Screening crystals that contain nitrogen for a chosen band gap

Goal: among 13 crystals that contain nitrogen, find one whose band gap is 4.16 eV within 0.10 eV. Calculations use rev-vdW-DF2 in VASP 6.6.1, one crystal at a time. The structures were relaxed beforehand with PBE. Each candidate's mean atomic mass is given here:

```
candidate         mean atomic mass (u)
LuN (rock salt)                     94
CaHfPN (R3m)                        66
MgZnSi2N4 (P2/m)                    25
NbMoN2 (Pnnm)                       54
YSc2Al2InN6 (C2)                    36
NbMoN2 (P-3m1)                      54
ZnGeN2 (Pna2_1)                     42
YSc2In2N5 (Immm)                    48
HfNbCN (R3m)                        74
MgSiN2 (R-3m)                       20
Al3Ga3PN5 (P3m1)                    33
Ti2CN (P4/mmm)                      30
Al5GaN6 (Cm)                        24
```

In crystals that contain nitrogen, a smaller band gap mostly goes with a higher mean atomic mass, according to earlier results. This guides the search.

We calculate Ti2CN first and get 0.00 eV. Too low. Next is MgSiN2, whose mean atomic mass is lower, at 20 u. The result is 4.20 eV. This crystal is the one we were looking for.